## The band gap of ZrSiO4 (I4_1/amd) as a function of biaxial strain in the (100) plane

A series of PBE calculations in CP2K 2026.2 was undertaken to establish the biaxial strain in the (100) plane at which the band gap of ZrSiO4 (I4_1/amd) lies within 0.01 eV of 4.56 eV. Before the present calculations, r2SCAN had been used to relax the crystal structures. Only the settings 0, +0.5, +1 and +1.5 % are open to calculation in the present work.

The initial run was made at 0 % and produced 4.63 eV.

The first run used the setting at one end of the range, and its value came out too high. That leaves only the settings on one side, so +0.5 % is tried next. It gives 4.59 eV.

On a straight-line estimate through the last two results, the target lies at about +0.88 %. The next run was therefore made at +1 %, the nearest possible setting, and gave 4.56 eV.

The result is within the tolerance, so no further runs are required.